This search looked for a mean nearest-neighbour distance of 2.333 Å, within 0.040 Å, among 12 crystals of space group Cm. The mean nearest-neighbour distance was computed candidate by candidate with PBE in CP2K. Known values of the mean atomic mass for the candidates were as follows.

| candidate | mean atomic mass (u) |
|---|---|
| AlGaIn2O6 | 42 |
| MgGe2SnSb4 | 97 |
| Sc3AlB2N6 | 22 |
| CuAgGeSe3 | 80 |
| Ga2B3P2N3 | 28 |
| SiSnPb | 118 |
| Si2GeC | 35 |
| Ta5NbC2N4 | 90 |
| La3LuO6 | 69 |
| Zr2Hf4CS5 | 89 |
| Nb3AsP2 | 69 |
| Ta2MoSi5Ge | 75 |

Earlier data on crystals of space group Cm linked a higher mean atomic mass with a larger mean nearest-neighbour distance in most cases. This relation, limited to crystals of space group Cm, directed the search.

First, SiSnPb was calculated. Its mean nearest-neighbour distance came out as 2.727 Å. Above target, so the search moved to a lower mean atomic mass: Zr2Hf4CS5 (89 u) gave 2.449 Å. From the last two points, a straight line gave about 77 u for the mean atomic mass at the target. Ta2MoSi5Ge, with 75 u, was nearest among those left and gave 2.662 Å. For Ta2MoSi5Ge, the value went the wrong way despite the rule of thumb. The mean atomic mass alone did not decide the outcome, and the search went on. Since the value exceeded the target, AlGaIn2O6 was chosen for its lower mean atomic mass of 42 u. Its result was 1.965 Å. Below target, so the search moved to a higher mean atomic mass: La3LuO6 (69 u) gave 2.316 Å. This crystal met the target, so the search stopped here.